Searching crystals that contain magnesium for a given transverse speed of sound

We want to find, among 10 crystals that contain magnesium, a crystal with a transverse speed of sound of 2.842 km/s, allowing 0.070 km/s either way. The transverse speed of sound is calculated one candidate after another with MACE-MPA-0 in MACE 0.3.16.

For each candidate, the volume per atom has been calculated before, and we gather these values in the table below.

```
candidate          volume per atom (Å³)
MgNi5Te6 (P-31m)                 19.896
MgSc2O4 (R3m)                    12.455
Ca2MgO3 (P-3m1)                  12.574
MgZrN2 (P3m1)                    13.076
Mg2HfSiO6 (Cc)                   11.636
SrMgS2 (R-3m)                    22.548
Mg4Se3S5 (P1)                    22.417
Mg3ZnGe4O12 (C2)                 11.409
Mg2ZnCdO4 (P-4m2)                13.292
MgScGaO4 (Imma)                  11.528
```

Earlier results for crystals that contain magnesium show that volume per atom and transverse speed of sound mostly move in opposite directions, so that a larger volume per atom tends to go with a smaller value of transverse speed of sound. We use this to guide the choice among the candidates.

For Mg4Se3S5, our first candidate, the result is 2.325 km/s. The value lies below the target, so the next candidate should have a smaller volume per atom. We take MgNi5Te6, with 19.896 Å³, and obtain 1.863 km/s. With MgNi5Te6 the value moved the wrong way, which shows that the volume per atom is not the only thing that matters. We carry on. We are below the target and therefore move to a smaller volume per atom. For Mg2ZnCdO4, at 13.292 Å³, we find 2.795 km/s. This crystal is therefore the one we were looking for.